The surface energy of films with (10-10) faces: locating a target value

The question to be answered is which of 14 films with (10-10) faces has a surface energy of 1.138 J/m², within 0.100 J/m². The surface energy is calculated for one candidate at a time with MACE-MPA-0 in MACE. Earlier calculations give the mean nearest-neighbour distance of the candidates, which is tabulated below.

| candidate | crystal structure | film | mean nearest-neighbour distance (Å) |
|---|---|---|---|
| Al5GaN6(10-10) | P31m | 4.7 Å | 1.8397 |
| TlSe(10-10) | P6_3/mmc | 17.9 Å | 2.8899 |
| InP(10-10) | wurtzite | 14.5 Å | 2.5527 |
| AlIn5N6(10-10) | P31m | 5.3 Å | 2.0388 |
| MgTe(10-10) | wurtzite | 7.9 Å | 2.7457 |
| GaN(10-10) | wurtzite | 11.0 Å | 1.9067 |
| In6PN5(10-10) | P31m | 16.4 Å | 2.1833 |
| WP(10-10) | wurtzite | 7.8 Å | 2.3702 |
| Pb6Te5Se(10-10) | P-3m1 | 11.7 Å | 3.0659 |
| LaInPt(10-10) | P-62m | 6.6 Å | 2.9093 |
| Y2CO(10-10) | R-3m | 4.0 Å | 2.1896 |
| CuSn(10-10) | NiAs type | 14.3 Å | 2.6176 |
| Zr3C2N(10-10) | P-31m | 4.9 Å | 2.1505 |
| TiCrAlC(10-10) | P-3m1 | 12.8 Å | 2.1492 |

For films with (10-10) faces, earlier results indicate that the surface energy is mostly lower where the mean nearest-neighbour distance is larger. This trend is used in choosing the next candidate. The search is begun with MgTe(10-10), for which 0.275 J/m² is obtained. As the result is too low, WP(10-10) is taken next, its mean nearest-neighbour distance of 2.3702 Å being smaller. The calculation gives 0.171 J/m². The result for WP(10-10) has moved away from the target, contrary to the rule of thumb, so the mean nearest-neighbour distance is evidently not all that matters. The search is nevertheless continued. As the result is too low, GaN(10-10) is taken next, its mean nearest-neighbour distance of 1.9067 Å being smaller. The calculation gives 1.497 J/m². If the last two results are joined by a straight line, the target corresponds to a mean nearest-neighbour distance of roughly 2.0322 Å. Among those not yet calculated, AlIn5N6(10-10) (2.0388 Å) is nearest, and the result is 1.467 J/m². The value lies above the target. A candidate with a larger mean nearest-neighbour distance is therefore needed, and In6PN5(10-10), with 2.1833 Å, is calculated, giving 1.107 J/m². This crystal meets the target within the tolerance, and no further candidates are examined after five runs.